The task is to find, among 11 crystals of three elements, a crystal whose refractive index is 2.988, with a tolerance of 0.060. Each candidate is calculated in turn using r2SCAN in the unnamed code.

The following table shows the minimum direct gap of the candidates, as found in earlier calculations.

```
candidate         structure  minimum direct gap (eV)
NaBF4                  Cmcm                     9.38
NaSnP                P6_3mc                     1.56
Hf3GeO8                Immm                     2.94
TiSnO4                I-4m2                     3.13
RbBiF6                  R-3                     3.95
KTaO3      cubic perovskite                     3.26
Ba2SrO3                Cmcm                     3.12
Mg3ZnO4               Pm-3m                     4.29
AlCuS2             P6_3/mmc                     1.96
Mg2SiO4              spinel                     5.97
TiPtSn         half-Heusler                     1.67
```

Among crystals of three elements, a larger minimum direct gap has mostly gone together with a lower refractive index in earlier results, and this is used to choose among the candidates. We start with AlCuS2. Its refractive index is 2.503. As the result lies below the target, the next choice is NaSnP, with a smaller minimum direct gap of 1.56 eV. It gives 2.996. This crystal is therefore the one we were looking for, and no further candidates need checking.